To determine the strain along [001] under uniaxial stress at which B2PN (Cm) attains a volume per atom of 9.881 Å³, within 0.010 Å³, a series of GFN1-xTB calculations was carried out in tblite 0.8.0. Calculations are available only at -2.4, -1.2, 0, +1.2 and +2.4 %, so the search is confined to these settings.

The value obtained at 0 %, the starting point, is 9.827 Å³. Because stretching a crystal usually gives it more volume, a result that is too low points to the side of the range where +1.2 % lies, and the run at that setting gave 9.876 Å³. That result falls within the tolerance, which brought the search to an end.